**Searching crystals that contain carbon for one with a wanted mean nearest-neighbour distance**

To find, among 12 crystals that contain carbon, the one with a mean nearest-neighbour distance of 1.884 Å, within 0.020 Å, I calculated the candidates one by one using AM05 in Quantum ESPRESSO 7.5.

For every candidate the mean atomic mass was already available, as the table below shows.

| candidate | mean atomic mass (u) |
|---|---|
| Ti2C (CdI2 type) | 35.91 |
| SiC (wurtzite) | 20.05 |
| Ti3InC (Pm-3m) | 54.09 |
| TiC (P6_3/mmc) | 29.94 |
| La3InC (Pm-3m) | 108.71 |
| KSrCO3F (P-6m2) | 29.39 |
| Sc3SnC (Pm-3m) | 53.12 |
| TiSiC2 (P6_3mc) | 24.99 |
| Hf2C (CdI2 type) | 123.00 |
| GeSiC2 (P-4m2) | 31.18 |
| ZrNbC2 (R-3m) | 52.04 |
| NbWC (P3m1) | 96.25 |

For crystals that contain carbon, earlier results show the mean atomic mass and mean nearest-neighbour distance mostly rise together: where the mean atomic mass is higher, the mean nearest-neighbour distance is mostly larger as well. That guided the choice.

1. The search began with Hf2C, at 2.257 Å.
2. Since the result was above the target, I moved to Ti3InC, with a lower mean atomic mass of 54.09 u, and got 2.273 Å.
3. Ti3InC did not behave as the rule of thumb suggested and moved the result away from the target. Evidently the mean atomic mass is not the whole story, and I kept going. Being too high, the result pointed to a crystal with a lower mean atomic mass. That was SiC, at 20.05 u, with a result of 1.885 Å.

This is therefore the crystal the search was meant to find, reached after three runs.